We determine the share of Mg replaced by Cd at which the mean nearest-neighbour distance of Mg2ZnO3 (P-3m1) reaches 2.11 Å to within 0.01 Å, using PBEsol calculations in the unnamed plane-wave code. No settings other than 0, 25, 50, 75 and 100 % were included in the calculations.

At 50 %, the first run returns 2.16 Å. The value so far is above the target. To establish the direction of change, a second run is made at 0 %, returning 2.11 Å. Agreement with 2.11 Å is thus achieved within the tolerance, concluding the search after two runs.